**Identification of a crystal with a prescribed density among crystals that contain manganese**

Calculations with PBEsol in VASP are performed on one candidate at a time to find which of 9 crystals that contain manganese has a density of 9.498 g/cm³, within 0.400 g/cm³.

Each candidate's mean atomic mass, already known, is given in the table below.

| candidate | mean atomic mass (u) |
|---|---|
| MnAgPtPb (F-43m) | 141.3 |
| MnCo (Cmmm) | 56.9 |
| MnFeCo2Pd4 (Pmm2) | 81.8 |
| Mn6ZnGaC2 (P4/mmm) | 48.9 |
| Mg2Mn3AlS8 (R-3m) | 35.5 |
| LaEuMn2O6 (P4/mmm) | 49.7 |
| TiMnCu2S4 (I-42m) | 44.8 |
| MnW3 (Fm-3m) | 151.6 |
| Li4Mn4As3P (Amm2) | 41.9 |

In earlier results for crystals that contain manganese, crystals with a higher mean atomic mass were mostly found to have a higher density, and this was taken into account in choosing the next candidate.

The search is begun with MnW3, giving 17.332 g/cm³. To lower the result, a crystal with a lower mean atomic mass is selected: MnCo (56.9 u). Its calculation yields 8.815 g/cm³. This result is too low, so a crystal with a higher mean atomic mass is taken next: MnFeCo2Pd4, with a mean atomic mass of 81.8 u. It gives 10.353 g/cm³. No further crystal was identified. From the results obtained so far and the rule used to guide the search, the desired crystal is expected to have a mean atomic mass between 56.9 u and 81.8 u, yet none of the remaining candidates falls in this interval. The closest value was found for MnCo, at 8.815 g/cm³.